Using PBE in VASP, we calculate the density of 10 crystals of space group R-3m that contain bromine one by one until we find a density of 3.572 g/cm³ within 0.100 g/cm³.

The mean atomic mass is already known for every candidate and is listed below.

| candidate | mean atomic mass (u) |
|---|---|
| Hf4Br | 158.8 |
| RbAgBr2 | 88.3 |
| Sb2Br3 | 96.6 |
| KBr | 59.5 |
| Ba2Br | 118.2 |
| Ag2IBr | 105.6 |
| SbBr2 | 93.9 |
| Rb2BrCl | 71.6 |
| TaBr5 | 96.7 |
| TiBr3 | 71.9 |

Earlier results for crystals of space group R-3m that contain bromine show that those with a higher mean atomic mass mostly have a higher density. We use this to decide which candidate to try next. Our first candidate, KBr, gives 2.989 g/cm³. As the value falls short of the target, the next candidate is chosen with a higher mean atomic mass. This is Rb2BrCl (71.6 u), which yields 2.943 g/cm³. Against the expected trend, Rb2BrCl takes us further from the target. The mean atomic mass alone does not decide the outcome, and we go on. With the value too low, the next choice is RbAgBr2, which has a higher mean atomic mass of 88.3 u and gives 4.532 g/cm³. A straight line through the last two results puts the target at a mean atomic mass of about 78.2 u. Of the crystals left, TiBr3 comes nearest (71.9 u), and it gives 3.575 g/cm³. So this is the crystal we were looking for.